This section looks for the biaxial strain in the (0001) plane at which the mean nearest-neighbour distance of TaNbAg2O6 (R3) comes to 2.0185 Å (to within 0.0010 Å). The calculations use PET-MAD-S 1.6 in UPET. A run may be requested at 0, +1.2, +2.4 and +3.6 %, but not at any other setting.

Starting at +3.6 %, we obtain 2.0429 Å. So far the result is too high. Given that stretching a crystal usually moves its atoms apart, the setting on the side indicated is +2.4 %, and it yields 2.0326 Å.

From the last two runs, a linear estimate places the target near +0.8 %. The run at +1.2 %, the nearest available, yields 2.0247 Å. A linear estimate from the last two runs puts the target at roughly +0.3 %. We therefore run at 0 %, the closest available setting, and obtain 2.0185 Å. That is close enough to the target to count, and the search ends here.